## Finding the strain along [0001] under uniaxial stress that gives Li2MgMn3O8 (R-3m) a desired transverse strain

To find out which strain along [0001] under uniaxial stress gives Li2MgMn3O8 (R-3m) a transverse strain of -0.156 %, within 0.030 %, we carry out a series of PET-OMat-S calculations in UPET. Calculations are available only at the following settings: -2.4, -1.2, +1.2 and +2.4 %.

The first run, at -1.2 %, gives 0.184 %. The value so far is too high. Since a crystal that is stretched in one direction usually shrinks across it, the next setting to try is +1.2 %, which gives -0.154 %. With that, the target is met within the tolerance, and the search ends.